# Identification of a crystal with a specified mean nearest-neighbour distance among crystals of space group R3m that contain selenium

Among 13 crystals of space group R3m that contain selenium, a crystal with a mean nearest-neighbour distance of 2.961 Å (tolerance 0.020 Å) was sought. Each candidate was calculated in turn with PET-OMAD-S in UPET. The mean atomic mass of each candidate was already known and is listed below.

```
candidate      mean atomic mass (u)
BeCdSeS                        58.1
Cd4Hg4TeSe4S3                 112.0
ZnCd3TeSe3                     95.9
GaCuSe2                        72.8
Mg3Zn4Se5S2                    56.7
Cd5Te4Se                      115.1
ZnCd3SeS3                      72.2
ZnCd4Se5                       91.0
Tl3AsSe3                      132.1
Hg4SnTe4Se                    151.0
Mg3CdSeS3                      45.1
ZnCuSe2                        71.7
Zn3Cd2SeS4                     62.8
```

The choice was guided by earlier results for crystals of space group R3m that contain selenium, among which a higher mean atomic mass mostly went with a larger mean nearest-neighbour distance.

The first candidate was ZnCd3SeS3, with a mean nearest-neighbour distance of 2.423 Å. Too low. The next candidate, Tl3AsSe3, had a higher mean atomic mass (132.1 u) and gave 2.728 Å. To bring the value up, a higher mean atomic mass was needed. Hg4SnTe4Se, at 151.0 u, was calculated and returned 2.961 Å. This crystal matched the requirement, and the search ended after three runs.